## Screening crystals that contain indium for a chosen minimum direct gap

Here is a search problem. Which of these 10 crystals that contain indium has a minimum direct gap of 3.42 eV to within 0.10 eV? We answer it with GPAW 26.7.0 at the HSE06@PBE level, one candidate after another. The structures used here were relaxed beforehand with PBE.

The table below gives the mean atomic mass of each candidate, which is known beforehand.

| candidate | mean atomic mass (u) |
|---|---|
| CsInSO (Pmm2) | 73.95 |
| AlInO3 (P6_3/mmc) | 37.96 |
| Al2In4AsP5 (Pm) | 61.92 |
| GaIn2BP4 (Pm) | 54.26 |
| YGaIn2O6 (R3) | 48.43 |
| Al2Ga3InP6 (Pm) | 46.98 |
| Al3InAs4 (P-4m2) | 61.93 |
| AlInAsP (R3m) | 61.92 |
| AlGa2In3P6 (P31m) | 58.06 |
| GaIn3P4 (Cm) | 67.26 |

For crystals that contain indium, earlier results show the mean atomic mass and the minimum direct gap mostly moving in opposite directions, so a higher mean atomic mass suggests a smaller minimum direct gap. That guides our choice. The first candidate is Al3InAs4. Its minimum direct gap comes out as 1.74 eV. Being below the target, the result points to a lower mean atomic mass. For Al2Ga3InP6 (mean atomic mass 46.98 u), the calculation gave 2.24 eV. Since the result is too low, AlInO3 comes next. Its mean atomic mass of 37.96 u is lower. The calculation gives 4.07 eV. The search ends without finding a suitable crystal. By our rule and the values computed so far, the mean atomic mass should lie between 37.96 u and 46.98 u, yet none of the remaining candidates falls there. The closest result was for AlInO3, which gave 4.07 eV.